**Finding the pressure that gives ScAs (rock salt) a chosen density**

This example asks at which pressure the density of ScAs (rock salt) equals 5.024 g/cm³, to within 0.020 g/cm³. We answer it by calculations in MACE 0.3.16 with MACE-MPA-0. Calculations are available only at the following settings: 0, 2, 4 and 8 GPa.

We start at 2 GPa and obtain 4.921 g/cm³.

The value so far is too low. Since pressure raises the density, the next setting should lie on the side this indicates, so we try 4 GPa. It gives 5.026 g/cm³.

With this, the target of 5.024 g/cm³ is met within the tolerance, and the search is complete.